## On the biaxial strain in the (0001) plane required for a given volume per atom of Si7Ge3 (R3m)

To find the biaxial strain in the (0001) plane at which Si7Ge3 (R3m) has a volume per atom of 21.07 Å³ (within 0.05 Å³), I ran a series of PET-OMAD-S calculations in UPET 0.3.1. Please keep in mind that only -1, 0, +1 and +2 % can be computed. Intermediate settings are not accessible.

At 0 %, the calculation gives 20.77 Å³. At this point the result is too low. It is known that stretching a crystal usually gives it more volume, so the search moves to +2 %. This gives 21.39 Å³. A straight line through the last two runs reaches the target at about +1.0 %. The nearest available setting is +1 %, which gave 21.08 Å³. That is close enough to the target of 21.07 Å³, and the search concludes after three runs.